Calculations with LDA in ABINIT 10.8.3 determine the share of S replaced by O at which BaS (rock salt) has a density of 5.11 g/cm³, to within 0.09 g/cm³. Runs are available only at 0, 25, 50, 75 and 100 %.

At 0 % the result is 4.53 g/cm³.

The first run used the setting at one end of the range, and its value came out too low. That leaves only the settings on one side, so 50 % is tried next. It gives 5.08 g/cm³.

This is within tolerance. The search ends.